Question: at which biaxial strain in the (001) plane does the density of W3O8 (Cmmm) reach 9.126 g/cm³, within 0.030 g/cm³? Answered by calculations with AM05 in SIESTA. The calculations can be done at -1.5, -0.75, 0, +0.75 and +1.5 % and at no other settings.

Starting at +0.75 %, the result is 8.861 g/cm³.

So far the value is too low. The next run uses −0.75 %, chosen because stretching a crystal usually lowers its density. It gives 9.118 g/cm³.

The target was 9.126 g/cm³, and this result is within tolerance. Done.